To find which of 11 crystals of space group Pm reached a density of states near the Fermi level of 0.33 states/eV per atom, within 0.01 states/eV per atom, candidates were calculated singly with rSCAN in VASP.

The known mean atomic mass of the candidates is shown in the following table.

| candidate | mean atomic mass (u) |
|---|---|
| Al5CuPt2 | 73.58 |
| Al5Ni2Cu | 39.48 |
| Al5CuRh2 | 50.53 |
| Pt4SiGe3 | 128.29 |
| CoNi2PtSi2Ge2 | 71.60 |
| HfTi2Ni2Si3 | 59.48 |
| Ni2PtIrSi2Ge2 | 88.26 |
| HfTi3Si3Ge | 59.87 |
| Ni2PdPtSi2Ge2 | 77.54 |
| NiCu2Sn | 76.12 |
| Al5Co2Cu | 39.54 |

Among crystals of space group Pm, a higher mean atomic mass had mostly gone together with a lower density of states near the Fermi level in earlier results. The search made use of this. The calculation for CoNi2PtSi2Ge2, the first candidate, gave 0.28 states/eV per atom. Since the value was below the target, HfTi3Si3Ge was tried next, with a lower mean atomic mass of 59.87 u. The result was 0.27 states/eV per atom. The value for HfTi3Si3Ge ended up further from the target, so the mean atomic mass evidently did not settle everything. The search proceeded. With the result too low, the next pick was Al5CuRh2, whose mean atomic mass was lower at 50.53 u. It gave 0.26 states/eV per atom. Contrary to the rule of thumb, Al5CuRh2 took the value further from the target. The mean atomic mass alone did not decide the outcome, and the search continued. With the result too low, the next pick was Al5Co2Cu, whose mean atomic mass was lower at 39.54 u. It gave 0.33 states/eV per atom. That was close enough to 0.33 states/eV per atom, so this crystal was the one the search had been looking for. It took four runs.